Using PBE in VASP, we search for the biaxial strain in the (001) plane that gives BaSrZr2O6 (P4/mmm) a density of 5.557 g/cm³, within 0.009 g/cm³. Only the settings -0.75, 0, +0.75 and +1.5 % were available for the calculations.

Our first run is at +1.5 %, and it comes out at 5.495 g/cm³. The value so far is too low. Since stretching a crystal usually lowers its density, the next setting should lie on the side that corrects this, so we try 0 %, which gives 5.621 g/cm³.

The straight line through the last two points meets the target at roughly +0.76 %. At +0.75 %, the closest available setting, the result is 5.558 g/cm³. Since the result now agrees with the target within the tolerance, no further runs are needed.